Electron affinity across films with (001) faces

The question is which of 13 films with (001) faces has an electron affinity of 3.577 eV, within 0.200 eV. I calculated the electron affinity for one candidate at a time, with r2SCAN in VASP 6.6.1. The geometries come from an earlier relaxation with PBE. That is not the method behind the values here.

I looked up the band gap for each candidate in earlier calculations. The table below lists them.

| candidate | crystal structure | film | band gap (eV) |
|---|---|---|---|
| GeO2(001) | rutile | 7.3 Å | 0.90 |
| RbBH4(001) | F-43m | 17.4 Å | 6.36 |
| Ge(001) | P4_32_12 | 9.0 Å, H-capped | 1.60 |
| La4Y2O9(001) | C2/m | 8.8 Å | 3.98 |
| MgHf2O5(001) | Cmcm | 10.5 Å | 4.15 |
| Ge5S2O8(001) | – | 9 Å, S at the surface | 1.89 |
| SiO2(001) | P4_12_12 | 5.3 Å | 3.93 |
| PtSb2(001) | Pa-3 | 13.1 Å | 0.15 |
| SnSe(001) | rock salt | 12.1 Å | 0.72 |
| LaNbO4(001) | I4_1/a | 8.8 Å | 4.28 |
| AlPO4(001) | P2_1 | 9.0 Å | 4.31 |
| Si(001) | C2/m | 17.4 Å, H-capped | 1.00 |
| SrO(001) | rock salt | 7.8 Å | 2.82 |

Among films with (001) faces, a larger band gap mostly goes with a smaller electron affinity. That is what earlier results show. It guided my choice here.

The search began with Si(001). That gives 4.021 eV.

The result is above the target. I moved to a crystal with a larger band gap, Ge(001) with 1.60 eV. It comes out at 3.715 eV.

That settles it, after two runs in total.